At what pressure does Co5Ni3SiGe3 (P3m1) get a mean nearest-neighbour distance of 2.327 Å, within 0.002 Å? Calculations with PET-OMat-S in UPET 0.3.1 answer that. The available runs are at 0, 4, 8 and 12 GPa, and computing at any other setting was not possible.

Starting at 0 GPa, the result is 2.364 Å. The value so far is too high. Since pressure usually brings the atoms closer together, the next setting to try is 4 GPa, which gave 2.342 Å. A straight line through the last two runs reaches the target at about 6.7 GPa. The nearest available setting is 8 GPa, which gives 2.328 Å. Close enough: the result is within tolerance, and three runs were needed in total.